Among 9 crystals that contain titanium, one with a volume per atom of 13.2 Å³ is sought, within 0.2 Å³. The volume per atom comes from MACE-MPA-0 runs in MACE 0.3.16, one candidate after the other. Each candidate's mean atomic mass, known beforehand, is given below.

| candidate | mean atomic mass (u) |
|---|---|
| TiSiO4 (P-42_1m) | 23.32 |
| ZrHfTi2O8 (P-1) | 41.12 |
| Ti3Ir3Si2Ge (P-6) | 94.34 |
| Li2TiPbO4 (I-4m2) | 41.62 |
| KScTi2O6 (Fm-3m) | 27.58 |
| Na2TiMoO6 (P4/mmm) | 28.58 |
| SrTiSnPbO6 (P4mm) | 55.74 |
| TiTa3VC5 (I4mm) | 70.17 |
| TiMn2B6 (R-3m) | 24.73 |

Among crystals that contain titanium, a higher mean atomic mass has mostly gone with a larger volume per atom in earlier results. The choice follows this trend.

The first candidate is Na2TiMoO6, with a volume per atom of 12.0 Å³. Since the value is too low, Li2TiPbO4 is tried next for its higher mean atomic mass of 41.62 u. It gives 12.9 Å³. Below the target. SrTiSnPbO6 has a higher mean atomic mass, 55.74 u, and gives 13.3 Å³. That matches 13.2 Å³ within the tolerance. The search stops after three runs.